The question was at which biaxial strain in the (0001) plane the mean nearest-neighbour distance of HfSiC2 (P3m1) reached 1.984 Å, within 0.001 Å. It was answered with PBE calculations in VASP 6.6.1. Runs were available for -3, -1.5, 0, +1.5 and +3 %, and only for these.

Starting at -1.5 %, the calculation returned 1.991 Å. The result up to this point was too high, and stretching a crystal usually moves its atoms apart. The search accordingly moved to -3 %, where the value was 1.984 Å. With this the target of 1.984 Å was met within the tolerance, and the search stopped.